Our goal: tune the strain along [0001] under uniaxial stress until the mean nearest-neighbour distance of CrW2MoN4 (P-3m1) comes to 2.1363 Å, to within 0.0006 Å. Each run is a SevenNet-0 calculation done in SevenNet. The list of possible settings is short: -3, -2, -1 and 0 %. Nothing outside that list can be run.

We begin at 0 %, which gives 2.1407 Å.

The value so far is too high. We know that stretching a crystal usually moves its atoms apart, so the next setting should be on the side this points to. That is -1 %, and it gives 2.1364 Å. That falls within the tolerance, so we are done.